## Strain along [0001] under uniaxial stress required for a given effective hole mass of GaAlP2 (P3m1)

Calculations with r2SCAN in VASP 6.6.1 determine which strain along [0001] under uniaxial stress brings the effective hole mass of GaAlP2 (P3m1) to 0.341 mₑ, within 0.002 mₑ. For this search, runs are limited to -1.6, -0.8, 0, +0.8 and +1.6 %.

The search starts at 0 %, which gives 0.347 mₑ. Too high. A second run at −1.6 % is needed to see which way the value moves. It gives 0.422 mₑ.

The direction was wrong. A run at +0.8 %, on the opposite side, gives 0.340 mₑ. The value is within the tolerance. The search ends.